# Searching crystals that contain nitrogen for a chosen electronic permittivity

We look for the crystal among 8 crystals that contain nitrogen whose electronic permittivity is 5.0, within 0.2, and calculate the electronic permittivity of one candidate at a time with r2SCAN in the unnamed code. The table below collects the minimum direct gap of every candidate, taken from earlier calculations.

| candidate | structure | minimum direct gap (eV) |
|---|---|---|
| Ca2ZnN2 | I4/mmm | 1.364 |
| ScAlIn2N4 | P-42m | 1.976 |
| GaAlN2 | C2/m | 2.868 |
| YSc3InN5 | R3m | 1.712 |
| YScIn2N4 | R-3m | 2.383 |
| Hf3N4 | I-43d | 2.319 |
| Si2PbN4 | I-42d | 1.473 |
| ZnAlNO | Pmc2_1 | 2.895 |

The choice follows a trend from earlier results for crystals that contain nitrogen: those with a larger minimum direct gap mostly have a lower electronic permittivity.

The search starts with ZnAlNO, whose electronic permittivity comes out at 4.2. To raise the result, the next candidate is Hf3N4, whose minimum direct gap of 2.319 eV is smaller. It gives 10.1. The linear estimate from the two latest results points to a minimum direct gap near 2.817 eV. The closest remaining candidate is GaAlN2, at 2.868 eV, which yields 5.9. The search finds no crystal that meets the target. Its rule and the data collected so far limit the minimum direct gap of the wanted crystal to the range from 2.868 eV to 2.895 eV, but the list of untried candidates contains none in that range. ZnAlNO gives the nearest value, 4.2.